Calculations with PET-OMAD-S in UPET, performed for one candidate at a time, were used to find which of 16 crystals that contain silicon has a transverse speed of sound of 2.31 km/s, within 0.10 km/s. As a starting point, the following table gives the volume per atom of each candidate from earlier calculations.

```json
[
  {"candidate": "WSiC2", "structure": "Cm", "volume per atom (Å³)": 11.5},
  {"candidate": "HfSi3Ge2N8", "structure": "Pm", "volume per atom (Å³)": 11.9},
  {"candidate": "Zn4Si3GeN8", "structure": "P-4", "volume per atom (Å³)": 10.5},
  {"candidate": "Ta2Si3Ge", "structure": "Amm2", "volume per atom (Å³)": 14.8},
  {"candidate": "BaZn2Si2", "structure": "I4/mmm", "volume per atom (Å³)": 19.8},
  {"candidate": "BaSi2", "structure": "P6/mmm", "volume per atom (Å³)": 24.4},
  {"candidate": "Hf2SiGeS2", "structure": "P-4m2", "volume per atom (Å³)": 16.5},
  {"candidate": "Cu2HgSiSe4", "structure": "I-42m", "volume per atom (Å³)": 22.0},
  {"candidate": "CaSi2", "structure": "P4_332", "volume per atom (Å³)": 21.1},
  {"candidate": "ZrSi4GeN8", "structure": "Pm", "volume per atom (Å³)": 11.9},
  {"candidate": "HfWSi", "structure": "Pnma", "volume per atom (Å³)": 16.2},
  {"candidate": "Si7Ge", "structure": "Pm", "volume per atom (Å³)": 20.3},
  {"candidate": "LuYOs4Si4", "structure": "Cmmm", "volume per atom (Å³)": 16.2},
  {"candidate": "ScCu2Si2", "structure": "I4/mmm", "volume per atom (Å³)": 14.3},
  {"candidate": "ZrMoSi2", "structure": "Pmmm", "volume per atom (Å³)": 15.7},
  {"candidate": "Si4GeSn2C5", "structure": "Cm", "volume per atom (Å³)": 13.5}
]
```

The choice of the next candidate was based on earlier results for crystals that contain silicon, in which a larger volume per atom mostly accompanies a lower transverse speed of sound.

1. For BaZn2Si2, the first candidate, the calculated transverse speed of sound is 2.88 km/s.
2. Being too high, the value calls for a larger volume per atom. For Cu2HgSiSe4, with 22.0 Å³, the result is 1.90 km/s.
3. Assuming a linear relation between the last two points, the target corresponds to a volume per atom of roughly 21.1 Å³. Among the candidates left, CaSi2 is closest at 21.1 Å³, and it yields 2.27 km/s.

Accordingly, this is the crystal being sought, found after three runs.